# Tuning the volume per atom of CoNi3Si8 (Pm-3m) through the biaxial strain in the (001) plane

Using MACE-MPA-0 in MACE 0.3.16, we determine the biaxial strain in the (001) plane at which CoNi3Si8 (Pm-3m) attains a volume per atom of 13.205 Å³, to within 0.010 Å³. We compute this quantity only at -1.5, -0.75, 0, +0.75 and +1.5 %.

Starting at 0 %, we obtain a value of 13.270 Å³. So far the value is too high. The known trend that stretching a crystal usually gives it more volume points toward -0.75 %, and the run there produces 13.199 Å³. This result lies within the tolerance, and the search ends.